# Target minimum direct gap in crystals that contain vanadium

We calculate the minimum direct gap of 13 crystals that contain vanadium one after the other with PBE+D3(BJ) in VASP, until a value lies within 0.10 eV of 2.25 eV.

The table below lists the volume per atom of every candidate, taken from earlier calculations.

```
candidate  structure  volume per atom (Å³)
V2O5            Cmcm                 14.37
ScVAs2Br2         Pm                 22.79
V2O5             P-1                 13.14
VAsO5            P-1                 14.92
VInP2Br2          Pm                 21.08
VOF3            P4_1                 12.83
VBiC2            R3m                 16.48
YVBr2N2          R3m                 17.94
VOF3         P-42_1m                 13.64
VReTeS3       Pmn2_1                 18.25
TaVO5         P2_1/m                 12.15
V2O5            C2/m                 11.81
VInN2Cl2          Cm                 18.76
```

Among crystals that contain vanadium, a larger volume per atom has mostly gone with a smaller minimum direct gap in earlier results, and the search uses this as a guide.

Candidate 1, VOF3 (P4_1), yields 3.05 eV.

That is too high, so a crystal with a larger volume per atom comes next: VBiC2, with a volume per atom of 16.48 Å³. It gives 0.67 eV.

Linear estimate from the last two results: a volume per atom of about 14.06 Å³. Nearest remaining candidate: V2O5 (Cmcm) (14.37 Å³). Result: 2.29 eV.

This is the crystal the search was looking for.